This search identifies, among 10 crystals of space group R-3m that contain iodine, a crystal whose band gap equals 1.404 eV within 0.080 eV, calculating one candidate at a time (PBE+D3(BJ), the unnamed code).

Earlier calculations give the mean nearest-neighbour distance of each candidate:

```json
[
  {"candidate": "CdPbI4", "mean nearest-neighbour distance (Å)": 3.1215},
  {"candidate": "InAgI4", "mean nearest-neighbour distance (Å)": 3.0128},
  {"candidate": "ZnPbI4", "mean nearest-neighbour distance (Å)": 3.0490},
  {"candidate": "MnPbI4", "mean nearest-neighbour distance (Å)": 3.0652},
  {"candidate": "LiInI4", "mean nearest-neighbour distance (Å)": 2.9776},
  {"candidate": "AlAuI4", "mean nearest-neighbour distance (Å)": 2.9010},
  {"candidate": "InCuI4", "mean nearest-neighbour distance (Å)": 2.9320},
  {"candidate": "HgPbI4", "mean nearest-neighbour distance (Å)": 3.1381},
  {"candidate": "PbI2", "mean nearest-neighbour distance (Å)": 3.2395},
  {"candidate": "InAuI4", "mean nearest-neighbour distance (Å)": 3.0093}
]
```

The choice is guided by earlier results for crystals of space group R-3m that contain iodine: those with a larger mean nearest-neighbour distance mostly have a larger band gap. For PbI2, the first candidate, the band gap is 2.213 eV. Too high. A smaller mean nearest-neighbour distance is needed, so CdPbI4 (mean nearest-neighbour distance 3.1215 Å) is calculated, giving 1.896 eV. Joining the last two results by a straight line gives a mean nearest-neighbour distance of about 2.9384 Å for the target. InCuI4, with 2.9320 Å, is nearest and gives 0.000 eV. From a straight line through the last two points, the target lies at a mean nearest-neighbour distance near 3.0723 Å. We calculate MnPbI4 (3.0652 Å) and obtain 1.330 eV. This crystal fulfils the requirement, and the search is complete after four runs.